Among 12 crystals of space group Im-3, we want one whose volume per atom is 24.6 Å³, within 0.5 Å³. The volume per atom comes from PET-OMat-S calculations in UPET 0.3.1, one crystal at a time.

We already know the mean atomic mass of all candidates. The table gives it.

```
candidate    mean atomic mass (u)
NaFe4Sb12                   100.4
CaFe4Sb12                   101.4
EuRu4Sb12                   118.7
TiGa12                       68.0
IrP3                         71.3
IrSb3                       139.4
WO3                          58.0
LaFe4P12                     43.2
SrFe4Sb12                   104.2
CaMn4Cu3O12                  32.1
IrAs3                       104.2
IrBi3                       204.8
```

Among crystals of space group Im-3, the volume per atom is mostly larger where the mean atomic mass is higher. This is known from earlier results. We choose candidates with it in mind.

Candidate 1 is IrSb3. We get a volume per atom of 25.9 Å³.

The result is too high. Next comes a crystal with a lower mean atomic mass. We take EuRu4Sb12 (118.7 u) and get 24.4 Å³.

This value is close enough to 24.6 Å³. We have found our crystal.